**Targeting a given volume per atom within crystals of space group Pmmn that contain silver**

Target: a volume per atom of 12.58 Å³ within 0.80 Å³, among 12 crystals of space group Pmmn that contain silver. Each candidate was calculated individually with r2SCAN using VASP 6.6.1.

The following table lists the known mean atomic mass of each candidate.

```
candidate   mean atomic mass (u)
CsAg2IBrCl                    98
AlAg3                         88
Ag2PdSn                      110
Ti3Cu2Ag                      63
Ag3Sn                        111
AlAg                          67
Ag3Sb                        111
Li2Al3Ag3                     52
CuAg2Sn                       99
Cu3Ag                         75
AgAu3                        175
Cs3AgGe4                     100
```

Among crystals of space group Pmmn that contain silver, a higher mean atomic mass has mostly gone with a larger volume per atom in earlier results, and the selection was made accordingly. The search starts with Ag3Sn, which gives 18.85 Å³. The result is too high. The next candidate, AlAg3, has a lower mean atomic mass (88 u) and gives 16.63 Å³. This is above the target, so a crystal with a lower mean atomic mass was chosen next: Cu3Ag, whose mean atomic mass is 75 u. It gives 12.99 Å³. This crystal meets the criterion, and the search stops here.